An ionisation energy of 3.77 eV, within 0.06 eV, is the target for a search among 12 films with (010) faces that contain phosphorus. The calculations use r2SCAN in the unnamed plane-wave code, one candidate after another.

Earlier calculations give the mean nearest-neighbour distance of each candidate:

```
candidate        crystal structure                     film  mean nearest-neighbour distance (Å)
Sr2ZnBiP(010)               P2_1/m                    4.5 Å                               2.5525
SrCaZn4P4(010)                C2/m                    4.0 Å                               2.4517
La5As4P(010)                  Immm                   12.2 Å                               3.0214
Al2Ga2AsP3(010)                 Cm                    9.8 Å                               2.3509
Ga3Sb2P(010)                  Imm2                   12.5 Å                               2.4584
MgGeP2(010)                 Pna2_1                   12.2 Å                               2.3425
In5Sb2AsP2(010)                 Cm                    8.7 Å                               2.6063
AlGa2AsP2(010)                   –  12 Å, As at the surface                               2.3562
AlGa3As2P2(010)                 Cm                    3.9 Å                               2.3179
CoP2(010)                   P2_1/c                   11.1 Å                               2.1670
GaInAsP(010)                    Cm                   10.3 Å                               2.4288
OsP2(010)                     Pnnm                    8.8 Å                               2.2483
```

Among films with (010) faces that contain phosphorus, a larger mean nearest-neighbour distance has mostly gone with a lower ionisation energy in earlier results, and the search uses this as a guide. First comes Ga3Sb2P(010). Its ionisation energy is 4.73 eV. To lower the result, a crystal with a larger mean nearest-neighbour distance is taken: In5Sb2AsP2(010) (2.6063 Å). Its result is 5.09 eV. This goes against the rule of thumb: the value for In5Sb2AsP2(010) lies further from the target. Other factors besides the mean nearest-neighbour distance play a part. To lower the result, a crystal with a larger mean nearest-neighbour distance is taken: La5As4P(010) (3.0214 Å). Its result is 3.81 eV. This is the crystal that was looked for, and the search stops here.